Among 10 crystals that contain carbon, I looked for one with a shear modulus of 56 GPa (within 4 GPa), calculating the candidates one after another with MACE-MPA-0 in MACE. Here are the values of formation energy for the candidates, all from earlier calculations:

```
candidate  structure  formation energy (eV/atom)
Hf2NbMoC4       Cmm2                      -0.192
CrW2As2C        Amm2                       0.191
Zr5CN4          I4/m                      -1.618
Ta4CBr          P4mm                      -0.093
TiTa5C6         Cmmm                      -0.716
HgPd3C         Pm-3m                       0.204
Cr6Cu2CN       Fm-3m                      -0.029
Si4GeC5         P3m1                      -0.132
TiCrC           P3m1                      -0.393
TaNb3C2N2       R-3m                      -0.755
```

The choice of candidates is guided by earlier results for crystals that contain carbon, in which a higher formation energy has mostly gone together with a lower shear modulus. For the first candidate, Ta4CBr, the calculated shear modulus is 46 GPa. Being too low, this calls for a candidate with a formation energy that is lower. Hf2NbMoC4, at -0.192 eV/atom, gives 56 GPa. This is the crystal we were looking for, so the search stops here.